BiSbTe2Se (single layer): which share of Te replaced by S gives a lattice parameter a of 4.051 Å, to within 0.010 Å? Calculations with PET-OMat-S in UPET 0.3.1 should answer this. Only 0, 16.7, 66.7, 83.3 and 100 % can be run, and nothing else is available.

Run 1, at 16.7 %, gives 4.259 Å. Result above target, direction not yet known. A further run at 0 % gives 4.302 Å. A straight line through the last two runs reaches the target at about 97 %. Nearest available setting is 100 %, which gives 4.050 Å. Inside the tolerance, so search finished. Total: three runs.

For reference, the full list of runs, in the sequence they were done:

| share replaced (%) | a (Å) |
|---|---|
| 16.7 | 4.259 |
| 0 | 4.302 |
| 100 | 4.050 |